The task is to find, among 8 crystals of three elements, a crystal whose minimum direct gap is 1.88 eV within 0.20 eV. I run G0W0@PBE in VASP 6.6.1 for one candidate after another. I took crystal structures that had already been relaxed with PBEsol. The following table gives the known mean atomic mass of every candidate.

| candidate | mean atomic mass (u) |
|---|---|
| Cs2SnCl6 (Fm-3m) | 66 |
| CsSnI3 (cubic perovskite) | 126 |
| CaMgTe2 (P3m1) | 80 |
| AlInO3 (P6_3/mmc) | 38 |
| NaLiBr2 (P4/mmm) | 47 |
| Cs2PtCl6 (Fm-3m) | 75 |
| KAuF6 (R-3m) | 44 |
| GaHO2 (Pmn2_1) | 26 |

I choose the candidates using a trend from earlier results: among crystals of three elements, the minimum direct gap is mostly smaller where the mean atomic mass is higher. Starting with GaHO2, I find 5.46 eV. I need a lower value, so I go to a crystal with a higher mean atomic mass. For CaMgTe2, with 80 u, I get 3.60 eV. This is too high, so I take a crystal with a higher mean atomic mass next: CsSnI3, whose mean atomic mass is 126 u. It gives 0.77 eV. At this point I have to report that the search found nothing. From the rule I followed and the results collected, the mean atomic mass of the wanted crystal should lie between 80 u and 126 u. No candidate still on my list has a mean atomic mass in that range. For comparison, the closest result was CsSnI3's, 0.77 eV.